Calculations with rev-vdW-DF2 in VASP are used to find at which biaxial strain in the (001) plane the density of Ge3Sn5O8 (P4mm) comes to 6.03 g/cm³, within 0.02 g/cm³. Calculations can be done at -2.4, -1.2, 0, +1.2 and +2.4 % only.

We start at 0 %. The result is 5.90 g/cm³. The value so far is too low. Since stretching a crystal usually lowers its density, the next setting is -1.2 %. It gives 6.00 g/cm³. That moved toward the target but fell short. At -2.4 %, further on, the result is 6.09 g/cm³. The results for -2.4 % and -1.2 % lie on either side of 6.03 g/cm³. The two settings are neighbours, and both results miss the tolerance. -1.2 % is the closest, with 6.00 g/cm³. A straight line between the results reaches the target at roughly -1.6 %.

All runs described above are listed here in order.

| strain (%) | density (g/cm³) |
|---|---|
| 0 | 5.90 |
| -1.2 | 6.00 |
| -2.4 | 6.09 |